### Screening crystals of space group Cm for Debye temperature

Problem: find one of 11 crystals of space group Cm with a Debye temperature of 246 K, allowing 20 K. Calculations use PET-OMat-S in UPET 0.3.1, one candidate at a time. Values of volume per atom for the candidates, known from earlier calculations, are given in the table.

| candidate | volume per atom (Å³) |
|---|---|
| W5Mo3N8 | 10.242 |
| NiCu2Pt | 12.641 |
| Si3Ge2Pb3C4 | 18.091 |
| Ni3Sn2Bi2 | 19.747 |
| Al2Co4Si3Ge | 12.753 |
| TaNbP2 | 16.062 |
| HfSi3Ge2N8 | 9.948 |
| MnZn2Cd3O6 | 14.887 |
| Pd3Sn2Sb2 | 21.526 |
| Zn3CdHgTe5 | 32.184 |
| Ga2In2Te5S | 34.064 |

Among crystals of space group Cm, a larger volume per atom mostly goes with a lower Debye temperature, according to earlier results. The search uses this rule.

The first candidate is MnZn2Cd3O6. Its Debye temperature comes out as 283 K.

This result is too high. A crystal with a larger volume per atom is tried next. That is TaNbP2, with a volume per atom of 16.062 Å³. It gives 470 K.

The result for TaNbP2 moved away from the target, against the rule of thumb. The volume per atom is therefore not the only factor. The search continues. Since the value was too high, the next candidate needed a larger volume per atom. Pd3Sn2Sb2, at 21.526 Å³, was run and gave 200 K.

The line through the two most recent results reaches the target near a volume per atom of 20.595 Å³. We take Ni3Sn2Bi2 (19.747 Å³) and obtain 223 K.

Linear estimate from the last two points: a volume per atom of about 17.968 Å³. The closest remaining candidate is Si3Ge2Pb3C4, at 18.091 Å³, which gives 257 K.

The result meets the target of 246 K, so this is the crystal that was looked for.